**Solving for biaxial strain in the (010) plane at a prescribed density of Pd3PtSi4 (Pm)**

For Pd3PtSi4 (Pm), which biaxial strain in the (010) plane gives a density of 8.647 g/cm³ within 0.009 g/cm³? Calculations with PET-MAD-S 1.6 in UPET decide. Given: calculations can be carried out at 0, +1.2, +2.4 and +3.6 % and at no intermediate or further setting.

Starting at 0 %: 8.772 g/cm³.

It is known that stretching a crystal usually lowers its density. With the value too high, the search moves to +2.4 %, which gives 8.645 g/cm³. This is within the tolerance, and the search ends.